For ZnS (P6_3mc), the biaxial strain in the (10-10) plane is varied until the band gap is within 0.010 eV of 2.616 eV. The runs use r2SCAN in VASP 6.6.1. The available settings are limited to -2, -1, 0, +1 and +2 %.

A first run at -1 % yields 2.775 eV. Too high so far. To find out which way to go, a second run is made at -2 %, with the result 2.793 eV.

The previous step went in the wrong direction, so +1 % is tried instead, with the result 2.622 eV. The result lies close enough to the target of 2.616 eV, so no further run is needed.

All runs are summarised below in order of execution.

| strain (%) | band gap (eV) |
|---|---|
| -1 | 2.775 |
| -2 | 2.793 |
| 1 | 2.622 |